**Screening crystals of three elements by minimum direct gap**

Which of these 11 crystals of three elements has a minimum direct gap of 1.674 eV, to within 0.200 eV? We find out by calculating candidates one after another with PBE0 in the unnamed plane-wave code. We did not relax the structures in this step. That had already been done with PBE.

The table gives the mean atomic mass of each candidate, which is known in advance.

\begin{tabular}{lrr}
\hline
candidate & structure & mean atomic mass (u) \\
\hline
Mg2SiO4 & spinel & 20.1 \\
Hf5GeN8 & Pm & 76.9 \\
ZrSiO4 & Cmmm & 30.6 \\
RbZn4As3 & P4/mmm & 71.5 \\
GaCuTe2 & I-42d & 97.1 \\
HfPbO3 & cubic perovskite & 86.7 \\
Rb3Na2Br5 & I4/mmm & 70.2 \\
SiGeO4 & Cmmm & 27.5 \\
In5AsP4 & Imm2 & 77.3 \\
BaSb2O6 & P-31m & 53.0 \\
MnRh2O4 & spinel & 46.4 \\
\hline
\end{tabular}

For crystals of three elements, earlier results point to a trend: as the mean atomic mass goes up, the minimum direct gap mostly goes down. So a higher mean atomic mass suggests a smaller minimum direct gap, and we pick accordingly.

1. First up is Rb3Na2Br5, with a minimum direct gap of 5.671 eV.
2. Since the value is too high, we try GaCuTe2, which has a higher mean atomic mass of 97.1 u. Result: 1.746 eV.

The search is done, since this crystal is the match. Total: two runs.